The biaxial strain in the (001) plane is sought at which the minimum direct gap of Ta3NbO10 (Pmm2) reaches 2.44 eV, within 0.01 eV. This is answered by calculations with PBE in Quantum ESPRESSO. Only the settings 0, +0.5, +1 and +1.5 % are available for runs.

The starting point is +1.5 %. There, 2.39 eV is found. Too low a value was returned by the first run. That run had been made at an extreme setting. For this reason the remaining candidates all lie on one side, and +0.5 % is taken next. The result is 2.48 eV. From a linear estimate, the target is expected near +0.94 %. So +1 % is used, as the closest setting. The result is 2.44 eV. The tolerance is met, so no further runs are needed.